Which value of the biaxial strain in the (001) plane gives Zn3CdO4 (Cm) the wanted band gap

Using PBE0@PBE in GPAW 26.7.0, we searched for the biaxial strain in the (001) plane at which Zn3CdO4 (Cm) has a band gap of 2.666 eV, within 0.005 eV. We took the structures from earlier relaxations with PBEsol. Only 0, +1.2, +2.4 and +3.6 % are available as settings for the runs.

We started at 0 %. This gives 2.679 eV. An extreme setting was tried first. It gave a value that was too high, which left settings on one side only. The second run, with +2.4 %, gave 2.602 eV. Between 0 % and +2.4 % the result crosses the target, so the next setting is +1.2 %. It gives 2.667 eV. This meets the target within the tolerance. The search required three runs.